Target: a volume per atom of 9.809 Å³ for Ti4C3N (R-3m), within 0.020 Å³. Calculations with PBEsol in SIESTA 5.4.2 search over biaxial strain in the (0001) plane. Only the settings -0.75, 0, +0.75 and +1.5 % are available for runs.

A first calculation at −0.75 % yields 9.691 Å³. It is known that stretching a crystal usually gives it more volume. With the current value too low, the next setting is 0 %, giving 9.798 Å³. That meets the target of 9.809 Å³ within tolerance. The search stops here, after two runs.